Pressure needed for a target lattice parameter c in Hf2WMoN4 (C2/m)

Goal: find the pressure at which Hf2WMoN4 (C2/m) has a lattice parameter c of 5.0840 Å, within 0.0020 Å. We use r2SCAN calculations in VASP. Values are available at 0, 1.5, 3 and 4.5 GPa. Other settings have no entries.

We start at 0 GPa. This gives 5.0978 Å. So far the result is too high. We know that pressure usually shortens the lattice parameters. This points to 1.5 GPa, which gives 5.0880 Å. Still short of the target. We continue in the same direction to 3 GPa, which gives 5.0787 Å. The results for 1.5 GPa and 3 GPa lie on either side of 5.0840 Å. No setting lies between them. Neither result is within the tolerance. The best one is 1.5 GPa, which gives 5.0880 Å. A straight line gives about 2.1 GPa for the target.